Target: a transverse strain of 1.090 % for MgZn2CdO4 (Cm), within 0.100 %, reached by adjusting the strain along [010] under uniaxial stress. Method: PBEsol, in VASP. We can perform runs at -3, -1.5, +1.5 and +3 %, but at no other settings.

We begin at +3 %, which yields -1.170 %. So far the result is too low. It is known that a crystal that is stretched in one direction usually shrinks across it. The search therefore continues with +1.5 %, and the calculation returns -0.575 %. From the last two results a linear estimate of -2.7 % follows. The nearest available setting to this is -3 %, which gives 1.071 %. With this the target of 1.090 % is met within the tolerance, and the search is complete.